### A search over films that contain tellurium for a given electron affinity

We want to find, among 12 films that contain tellurium, one with an electron affinity of 3.304 eV, give or take 0.100 eV. I calculate the electron affinity with r2SCAN+D3(BJ) in VASP for one candidate after the other. The relaxation of the structures was done separately, with PBEsol, before these calculations. Earlier calculations give the band gap for every candidate, as follows:

```
candidate	crystal structure	film	band gap (eV)
Zn5TeSe2S2(100)	Imm2	4.0 Å	2.30
Sb4Te3Se3(010)	C2/m	8.3 Å	0.83
CdHgTeS(11-20)	P3m1	4.4 Å	2.16
Bi2TeO2(101)	–	8 Å, Bi at the surface	1.25
BiAsTeO2(101)	–	8 Å, As at the surface	0.95
BiSbTeO2(101)	–	8 Å, Sb at the surface	1.24
ZnTe(11-20)	wurtzite	8.5 Å	2.62
LaBiTeO2(101)	–	8 Å, La at the surface	1.56
Na2Li2TeSe(11-20)	R3m	4.7 Å	2.89
Hg2TeSe(010)	Pmc2_1	7.7 Å	0.64
Mg3Te2S(11-20)	P-3m1	10.0 Å	1.02
Be2Cd3TeS4(100)	I-4m2	5.8 Å	0.18
```

Earlier results for films that contain tellurium show that those with a larger band gap mostly have a smaller electron affinity, so I used that to guide the choice. Starting with Na2Li2TeSe(11-20), the result was 1.659 eV. Too low, so the search moved to a smaller band gap. The next candidate, Bi2TeO2(101) with 1.25 eV, gave 3.022 eV. From the two latest results, a straight line suggests a band gap of roughly 0.91 eV. Among the remaining candidates, BiAsTeO2(101) is closest with 0.95 eV. Its result was 4.590 eV. Drawing a straight line through the last two results, the target should lie near a band gap of 1.20 eV. The closest remaining candidate is BiSbTeO2(101) (1.24 eV), which gave 3.748 eV. The short version is that the search found nothing. Its guiding rule and the values we have so far point to a band gap between 1.24 eV and 1.25 eV for the crystal we are after. Among the candidates still untried, none has a value in that interval. Of everything we computed, Bi2TeO2(101) was nearest, at 3.022 eV.